**A search among crystals that contain barium for a prescribed shear modulus**

This study searches 9 crystals that contain barium for a shear modulus of 81.2 GPa within 3.0 GPa. Each candidate is evaluated in turn with PBEsol as implemented in the unnamed plane-wave code.

The formation energy of each candidate, known from earlier calculations, is listed below.

```
candidate   structure  formation energy (eV/atom)
Ba3ZrNb2O9      P-3m1                       −3.09
Ba3ZnO          Pm-3m                       −1.05
BaLi5          P6/mmm                        0.02
Ba2SiGeN4         I-4                       −0.88
Ba2CuTeO6      I4/mmm                       −1.85
BaNaZr2O6      P4/mmm                       −2.88
Ba3ZrHf2O9     P4/mmm                       −3.41
Ba2AlOsS6       Fm-3m                       −1.04
K5BaSrSb3       I-4m2                       −0.60
```

Among crystals that contain barium, previous calculations show that a higher formation energy generally accompanies a lower shear modulus. The selection is informed by this correlation.

We begin with Ba2CuTeO6, for which the shear modulus is 38.1 GPa. As this falls short of the target, a crystal with a lower formation energy is chosen next: Ba3ZrHf2O9, with −3.41 eV/atom, which gives 103.2 GPa. A linear estimate from the last two results suggests that the target corresponds to a formation energy near −2.88 eV/atom. The nearest remaining candidate is BaNaZr2O6, with −2.88 eV/atom, which yields 69.5 GPa. Joining the two most recent results with a straight line indicates a formation energy of roughly −3.06 eV/atom. Ba3ZrNb2O9, at −3.09 eV/atom, is the closest remaining choice and returns 93.6 GPa. The search concludes without identifying a suitable crystal. The data gathered so far, together with the search criterion, place the required formation energy in the range −3.09 eV/atom to −2.88 eV/atom, yet no candidate still awaiting calculation lies in this range. The nearest value, 69.5 GPa, belongs to BaNaZr2O6.